Determination of the thickness of a film with (11-20) faces that sets the electron affinity of ZnHgSe2 (R3m)

For ZnHgSe2 (R3m), the thickness of a film with (11-20) faces is varied until the electron affinity equals 4.29 eV within 0.03 eV. Each run uses r2SCAN in VASP. Only the settings 4.1, 6.2, 8.3 and 10.4 Å are accessible to the calculations.

A first calculation at 8.3 Å gives 4.41 eV. Above target. To find the direction, the next run is made at 10.4 Å, which gives 4.52 eV. The value moved away from the target, so the setting is changed the other way, to 4.1 Å. Result: 3.89 eV. The target lies between the results at 4.1 Å and 8.3 Å, so the next run is at 6.2 Å, between them. It gives 4.27 eV. This meets the target of 4.29 eV within the tolerance, and the search is complete after four runs.